At which pressure does the mean nearest-neighbour distance of ZnCd2Te3 (I-4m2) reach 2.6995 Å, to within 0.0040 Å? Calculations with PBEsol in VASP can answer that. The search is confined to 0, 1, 2, 3 and 4 GPa, as these are the only settings at which runs can be made.

The search opens at 2 GPa, with a result of 2.6905 Å.
The result so far is too low, and physics points the way: pressure usually brings the atoms closer together. Moving accordingly to 0 GPa gives 2.7279 Å.
Since 0 GPa and 2 GPa bracket the target, 1 GPa, which lies between them, comes next. The result is 2.7082 Å.
Neither 1 GPa nor 2 GPa lands within the tolerance, although these neighbouring settings give results on either side of 2.6995 Å. The nearer one is 1 GPa, with 2.7082 Å. Interpolating in a straight line, the target would be reached at about 1.5 GPa.